At which biaxial strain in the (0001) plane does the maximum zone-centre phonon frequency without LO shift of NaHg2 (P6/mmm) come to 52 cm⁻¹, within 2 cm⁻¹? This is determined here with CHGNet 0.3.0 calculations carried out in the chgnet package. Runs can be carried out only at -4.5, -3, -1.5 and 0 %, so the answer has to be found among these settings.

As a starting point, a run at −1.5 % yields 72 cm⁻¹. Because the result is too high and a single run cannot reveal the direction to take, a further calculation follows at −3 %. It gives 77 cm⁻¹. This moved away from the target, and the search therefore turns to the other side, to 0 %, where the result is 51 cm⁻¹. This result lies close enough to the target, so no further runs are needed. Between the runs, an interpolation places the exact value of 52 cm⁻¹ at about −0.07 %.